Calculations with PET-OMat-S in UPET are carried out on 9 crystals of space group R3m, one at a time, to find one with a mean nearest-neighbour distance of 2.6099 Å, within 0.0200 Å. The table below gives the known mean atomic mass of every candidate.

```
candidate   mean atomic mass (u)
NbVCN                      42.47
In5SbP4                    81.98
V2MnCoAs2                  60.93
Sn4SeS7                    64.85
Mn2FeCuSb2                 78.80
BeCdTeSe                   82.00
Si3Ge3PbC                  65.17
ZrWBC                      74.47
TiWPC                      68.67
```

Earlier results for crystals of space group R3m show that those with a higher mean atomic mass mostly have a larger mean nearest-neighbour distance. This relation is used to guide the choice of candidates.

The first calculation is carried out for ZrWBC and yields a mean nearest-neighbour distance of 2.2560 Å.

As the result is too low, a candidate with a higher mean atomic mass is taken next. For BeCdTeSe (82.00 u), the calculation gives 2.6821 Å.

A straight line through the last two results places the target at a mean atomic mass of about 80.72 u. Of the remaining candidates, In5SbP4 comes closest, at 81.98 u, and gives 2.6020 Å.

This crystal meets the criterion, and no further candidates need to be examined.